# Adjusting biaxial strain in the (001) plane to set the volume per atom of HfO2 (P4_2/nmc)

The aim is to find the biaxial strain in the (001) plane at which the volume per atom of HfO2 (P4_2/nmc) equals 10.216 Å³ to within 0.030 Å³. Calculations were performed with PBEsol in VASP. Within this data set, the setting takes the values -3.6, -2.4, -1.2 and 0 % only.

The first run, at 0 %, gives 10.790 Å³. Because stretching a crystal usually gives it more volume and the present value is too high, setting −1.2 % was taken next. It gave 10.590 Å³. Drawing a straight line through the last two points places the target at about −3.4 %. The run at −3.6 %, the nearest available setting, gives 10.220 Å³. This is within the tolerance, and the search ends after three runs.